# Reaching a chosen lattice parameter a in CoSi (P2_13) by adjusting pressure

Calculations with LDA in GPAW are used to determine the pressure at which the lattice parameter a of CoSi (P2_13) comes to 4.3621 Å, within a tolerance of 0.0010 Å. Runs can be made at 0, 1.5, 3 and 4.5 GPa, but not at values in between or beyond these.

A first calculation at 3 GPa returns 4.3455 Å. The result up to this point is too low. It is known that pressure usually shortens the lattice parameters, so the setting has to be shifted accordingly, and with 0 GPa the calculation gives 4.3620 Å. Since this is within the tolerance, no further runs are needed, and the search ends after two runs.